The target is a longitudinal speed of sound of 4.80 km/s for Ga3InSbAs3 (Cm), within 0.04 km/s. The corresponding share of Ga replaced by Al is located by a sequence of MACE-MPA-0 calculations in MACE. Within the present scheme, calculations are possible exclusively at 0, 33.3, 66.7 and 100 %.

The initial run is made at 0 % and yields 4.07 km/s. The search began at an extreme of the available settings. The value obtained there was too low, which leaves only settings on one side. Of these, 66.7 % is taken next and gives 4.54 km/s.

The value moved towards the target but not far enough. Continuing in the same direction, the run at 100 % gives 4.81 km/s. The result is within the tolerance, so the search is complete after three runs. If the runs are interpolated, exactly 4.80 km/s is reached at roughly 98.8 %.